Target band gap: candidates among crystals that contain silicon

Among 14 crystals that contain silicon, we look for a band gap of 0.730 eV within 0.090 eV, calculating one candidate after another with RPBE in VASP.

The table lists the mean nearest-neighbour distance for each candidate, taken from earlier calculations.

```
candidate,structure,mean nearest-neighbour distance (Å)
CoNi2Pt2Si4,P3m1,2.3180
Si3Sn,R3m,2.4465
NiSi,P4/mmm,2.4740
SiC,wurtzite,1.9011
SiC,R3m,1.9026
ZrSiC2,P3m1,2.0098
LaFe2Si2,I4/mmm,2.4821
SiGe,P3m1,2.4295
ZrTi2VSi2Ge2,Pmm2,2.5977
FeSi,P2_13,2.2877
RuSi2,fluorite,2.4693
Ni2PdIrSi4,Pm,2.3752
HfSi2N4,I-42d,1.8034
Si2PbN4,I-42d,1.8239
```

The choice is guided by earlier results for crystals that contain silicon: where the mean nearest-neighbour distance is larger, the band gap is mostly smaller.

First, HfSi2N4: the result is 2.867 eV. Too high. The next choice is SiGe, whose mean nearest-neighbour distance of 2.4295 Å is larger, and its result is 0.199 eV. A straight line through the last two results puts the target at a mean nearest-neighbour distance of about 2.3049 Å. Of the remaining candidates, CoNi2Pt2Si4 comes nearest (2.3180 Å), and it gives 0.000 eV. CoNi2Pt2Si4 did not follow the expected trend: its result lies further from the target. Other factors besides the mean nearest-neighbour distance matter, and the search continues. Since the value is below the target, we turn to ZrSiC2, with a smaller mean nearest-neighbour distance of 2.0098 Å. It returns 0.687 eV. This crystal falls within the tolerance and is therefore the match. The search took four runs.